The aim is to find, among 16 crystals of three elements, one with a mean nearest-neighbour distance of 2.757 Å to within 0.030 Å. Candidates are calculated one after another using PET-OMat-S in UPET.

The table below gives the mean atomic mass of each candidate, which is available in advance.

```json
[
  {"candidate": "VNiSi4 (R-3m)", "mean atomic mass (u)": 37},
  {"candidate": "Ti3MoSi4 (Pm)", "mean atomic mass (u)": 44},
  {"candidate": "Cd5Te3Se2 (R3m)", "mean atomic mass (u)": 110},
  {"candidate": "KMnAs (P4/nmm)", "mean atomic mass (u)": 56},
  {"candidate": "NiRu2Si6 (P-3m1)", "mean atomic mass (u)": 48},
  {"candidate": "Al5Cu5Ru2 (R3)", "mean atomic mass (u)": 55},
  {"candidate": "V6SnSb (Pm-3)", "mean atomic mass (u)": 68},
  {"candidate": "La3ScBr3 (Pm-3m)", "mean atomic mass (u)": 100},
  {"candidate": "HfTi3C4 (C2/m)", "mean atomic mass (u)": 46},
  {"candidate": "Al3Ga2As5 (R3m)", "mean atomic mass (u)": 60},
  {"candidate": "AlPtMo6 (Pm-3)", "mean atomic mass (u)": 100},
  {"candidate": "MgCo6P4 (P-6m2)", "mean atomic mass (u)": 46},
  {"candidate": "GaAl3As4 (P3m1)", "mean atomic mass (u)": 56},
  {"candidate": "Al2SiO5 (Cmcm)", "mean atomic mass (u)": 20},
  {"candidate": "Ta3Nb3W2 (Pmmm)", "mean atomic mass (u)": 149},
  {"candidate": "LuNi2Si2 (I4/mmm)", "mean atomic mass (u)": 70}
]
```

For crystals of three elements, earlier results indicate that the mean nearest-neighbour distance is mostly larger where the mean atomic mass is higher. This trend guides the choice.

First in line is AlPtMo6. Its calculated mean nearest-neighbour distance is 2.529 Å. Because the last result is too low, Cd5Te3Se2 is chosen next for its higher mean atomic mass, 110 u. It yields 2.759 Å. In total two runs were needed to find the crystal that was looked for.